This search looks for the biaxial strain in the (001) plane giving NbVO5 (Cm) a band gap of 2.26 eV, with a tolerance of 0.01 eV. Each run is an r2SCAN calculation in the unnamed plane-wave code. Only -3.6, -2.4, -1.2 and 0 % are on offer as run settings.

We begin at 0 %, which gives 2.11 eV. As the opening run used the end-most setting and the result was too low, the search can only go one way from here. -2.4 % gave 2.23 eV. Right direction, too short a step. Moving on to -3.6 % gives 2.26 eV. -3.6 % gives 2.26 eV, close enough to 2.26 eV. Search closed after three runs.